Searching among crystals that contain aluminium for a given elastic constant C13

In this exercise, the elastic constant C13 of 13 crystals that contain aluminium is calculated candidate by candidate with PET-MAD-S 1.6 in UPET, until one is found at 79 GPa within 3 GPa.

Earlier calculations provide the volume per atom for every candidate. These values are collected below.

```
candidate           volume per atom (Å³)
Al3SbAsP (P3m1)                     24.2
Al6AsP5 (P3m1)                      20.9
Y2ScAlN4 (R3m)                      12.2
Al2SbAs (P4/mmm)                    21.0
Ti2TaAl10W3 (P4mm)                  15.4
GaAlSb2 (P3m1)                      29.2
Al5GaP6 (P31m)                      20.5
Al5GaP2N4 (P3m1)                    13.2
TiAl2Ag (P4/mmm)                    16.1
Al2BSbP2 (P3m1)                     19.9
Zr2HfAl2N5 (R-3m)                   10.6
Al2InAsP4 (P3m1)                    22.2
Al5As3P2 (R3m)                      21.9
```

Since earlier results for crystals that contain aluminium show that a larger volume per atom mostly accompanies a lower elastic constant C13, we let the volume per atom guide the choice.

1. The first candidate is Al3SbAsP. Its elastic constant C13 comes out as 34 GPa.
2. The result falls short of the target. We therefore turn to TiAl2Ag, whose volume per atom is smaller at 16.1 Å³, and obtain 77 GPa.

This crystal is therefore the one sought, and the search ends here.